The question addressed here is which biaxial strain in the (0001) plane gives Ba2TeS (R-3m) a band gap of 1.878 eV, to within 0.010 eV. Runs are carried out with r2SCAN in GPAW. Only the settings -1.5, -0.75, 0, +0.75 and +1.5 % are available for these runs.

The first run, at 0 %, gives 1.922 eV. Too high so far. A second run, needed to establish the direction, is made at +1.5 % and returns 2.012 eV. A straight line through the last two runs reaches the target at about -0.73 %. The nearest available setting is -0.75 %, which gives 1.871 eV. With this the target of 1.878 eV is met to within tolerance, and no further runs are needed.